**Pressure required for a target density in CsKCl2 (R-3m)**

This entry documents a search for the pressure at which CsKCl2 (R-3m) attains a density of 3.039 g/cm³ (tolerance 0.030 g/cm³), using r2SCAN in VASP. The search is restricted to the computed settings, namely 0, 2, 4 and 6 GPa.

The run at 4 GPa, the first of the series, gives 3.248 g/cm³. As pressure raises the density, and the value obtained so far was too high, the search continued with 0 GPa. The result was 2.756 g/cm³. A straight line through the last two runs reaches the target at about 2.3 GPa. The nearest available setting is 2 GPa, which gives 3.035 g/cm³. With this result the target of 3.039 g/cm³ is met within the tolerance, and the search ends.

The following table gives all runs described above, in the order in which they were made.

```
pressure (GPa)  density (g/cm³)
4                         3.248
0                         2.756
2                         3.035
```